The question is which share of Co replaced by Ni gives Al2Co (antifluorite) a volume per atom of 14.83 Å³, with a tolerance of 0.01 Å³. Runs with PBEsol in the unnamed plane-wave code settle it. The setting must come from the list 0, 25, 50, 75 and 100 %, as these are the only values at which a run is possible.

The search opens with a run at 100 %. It yields 14.89 Å³. An extreme setting starts the search, and its result exceeds the target. This leaves candidates on one side only. Among them, 50 % comes next and gives 14.79 Å³. From a linear estimate through the last two points, the target lies at about 70 %. At 75 %, the closest available setting, the calculation gives 14.84 Å³. Here the result reaches the target of 14.83 Å³ within the tolerance, and the search ends.

The table below collects the runs just described and keeps the order in which they were carried out.

| share replaced (%) | volume per atom (Å³) |
|---|---|
| 100 | 14.89 |
| 50 | 14.79 |
| 75 | 14.84 |